Using EAM in LAMMPS, we look for the pressure that gives NiCu7Ag2Pt2 (Pmmm) a volume per atom of 11.7 Å³, within 0.1 Å³. Only a discrete set of settings can be examined here, namely 0, 4, 8, 12 and 16 GPa.

We begin at 0 GPa and obtain 12.9 Å³. The value so far is too high. Since pressure lowers the volume per atom, the next setting lies on the side that corrects this, and it is 4 GPa. It gives 12.5 Å³. Drawing a straight line through the last two results, we expect the target at about 12.0 GPa. The closest setting we can use is 12 GPa. It gives 11.9 Å³. By a linear estimate from the two latest runs the target lies at about 14.7 GPa, so the next run is made at 16 GPa, the nearest setting available. It gives 11.7 Å³. That is within the tolerance, and the search stops here.